Using PET-MAD-S 1.6 in UPET 0.3.1, we will search for the biaxial strain in the (100) plane at which the volume per atom of Ba2IrO4 (I4/mmm) comes to 15.213 Å³, allowing a deviation of 0.020 Å³. You cannot pick any value you like here. Runs are possible at -0.8, 0, +0.8 and +1.6 %, and at no other settings.

At 0 %, the first run comes out at 15.326 Å³.

So far the value is too high. Since stretching a crystal usually gives it more volume, the next setting should lie on the side this points to, so we try −0.8 %. It gives 15.205 Å³.

Here the result matches the target of 15.213 Å³ within the tolerance, and the search ends.

By interpolating between the runs, we estimate that exactly 15.213 Å³ is reached at about −0.747 %.